Among 12 crystals with the zinc-blende structure, we look for a mean nearest-neighbour distance of 2.2483 Å within 0.0300 Å. Candidates are run one after another, with PET-OMAD-S in UPET. The table lists the known mean atomic mass of every candidate.

```
candidate,mean atomic mass (u)
LiBr,43.42
BSb,66.28
CdSe,95.69
CoN,36.47
WN,98.92
GeSe,75.80
BN,12.41
CuBr,71.72
LiI,66.92
SiC,20.05
GeSn,95.67
MoN,54.98
```

Earlier results show a trend for crystals with the zinc-blende structure. A higher mean atomic mass usually comes with a larger mean nearest-neighbour distance. We choose candidates with this in mind.

For BN, the first candidate, the mean nearest-neighbour distance is 1.5608 Å. Below target. BSb has a higher mean atomic mass, 66.28 u, and gives 2.2617 Å. That matches 2.2483 Å. The search ends after two runs.